# Locating a crystal with a chosen band gap among crystals that contain sulfur

Which of 12 crystals that contain sulfur has a band gap of 1.38 eV, within 0.10 eV? We answer this by calculating one candidate at a time with GLLB-SC in GPAW 26.7.0. The crystal structures had been relaxed with r2SCAN+D3(BJ) before these calculations.

Each candidate is listed below with its mean atomic mass, which is known in advance.

```
candidate         mean atomic mass (u)
W3SeS5 (Cm)                       87.9
BiSb3S6 (Cm)                      76.7
ZnPS3 (C2/m)                      38.5
GeSnSe2S2 (C2/m)                  68.9
As4TeSeS4 (Imm2)                  63.4
HfSnS4 (P3m1)                     70.9
CS2 (rutile)                      25.4
H2S (P4_2nm)                      11.4
Ga4Se3S (Cm)                      68.5
TiPt2Se4S2 (Cm)                   90.9
P4S5 (P2_1/m)                     31.6
BiSbS3 (C2/m)                     85.4
```

Previous results for crystals that contain sulfur suggest a rule we can use here: a higher mean atomic mass mostly comes with a smaller band gap. We pick candidates accordingly.

For ZnPS3, the first candidate, the band gap is 3.50 eV.

We are above the target and go to a higher mean atomic mass: the calculation for GeSnSe2S2, with a mean atomic mass of 68.9 u, yields 0.65 eV.

Joining the two latest results by a straight line, we expect the target near a mean atomic mass of 61.1 u. We take As4TeSeS4, whose mean atomic mass of 63.4 u is nearest, and obtain 2.54 eV.

A straight line through the two latest points gives a mean atomic mass of about 66.8 u. The nearest candidate left is Ga4Se3S (68.5 u), which gives 2.01 eV.

Here the search is closed with a negative result. The wanted crystal, aimed at 1.38 eV, should have a mean atomic mass from 68.5 u to 68.9 u, judging by the guiding rule and the data at hand. No untried candidate has a mean atomic mass there. Of all four runs, the one closest to the goal gave 2.01 eV for Ga4Se3S.